Goal for InAs (rock salt): find the thickness of a film with (110) faces at which its density of states near the Fermi level reaches 0.39 states/eV per atom, within 0.01 states/eV per atom. We calculate this with PBEsol in GPAW 26.7.0. The available settings are limited to 4, 8, 12 and 16 Å, and the answer must be sought among these.

First run at 16 Å: 0.59 states/eV per atom. Since the first run already used an extreme setting and its value was too high, the search can only move one way. 8 Å is next and gives 0.42 states/eV per atom. The last step helped but didn't reach the target. Next, 4 Å, with 0.39 states/eV per atom. That matches 0.39 states/eV per atom within the tolerance. Search finished.